## Films with (001) faces: crystal with a given ionisation energy

Task: among 16 films with (001) faces, find one with an ionisation energy of 7.9 eV (tolerance 0.2 eV). Method: SCAN, in VASP 6.6.1, one candidate per run. The crystal structures were relaxed beforehand with PBE. The band gap of each candidate is known from earlier calculations:

| candidate | crystal structure | film | band gap (eV) |
|---|---|---|---|
| TiO2(001) | Pbcn | 4.9 Å | 2.9 |
| SnTe(001) | rock salt | 9.6 Å | 0.3 |
| TaNO(001) | P2_1/c | 10.3 Å | 2.1 |
| PbSe(001) | rock salt | 15.5 Å | 1.0 |
| ZrHfO4(001) | P2_1/c | 10.8 Å | 4.0 |
| Si5Te2O8(001) | – | 9 Å, Te at the surface | 1.8 |
| Si5S2O8(001) | – | 9 Å, S at the surface | 3.3 |
| SiGe(001) | Pmma | 22.4 Å, H-capped | 0.9 |
| Ga2Ge2O7(001) | C2/c | 13.9 Å | 3.1 |
| CsGaS2(001) | C2/c | 13.8 Å | 3.0 |
| Hf2Ge3O10(001) | – | 7 Å, Hf at the surface | 1.9 |
| ZnAs(001) | Pbca | 11.5 Å | 0.8 |
| GeO2(001) | P4_12_12 | 9.1 Å | 2.2 |
| CaWO4(001) | I4_1/a | 8.6 Å | 4.3 |
| ZrO2(001) | I4_1/amd | 13.5 Å | 3.6 |
| TlI(001) | rock salt | 10.7 Å | 2.7 |

Trend for films with (001) faces from earlier results: larger band gap, mostly higher ionisation energy. The candidates are chosen accordingly.

Run 1, Hf2Ge3O10(001): 4.1 eV.

Too low. Next candidate, larger in band gap: CaWO4(001) (4.3 eV), with 8.0 eV.

This crystal is the one sought, and the search ends.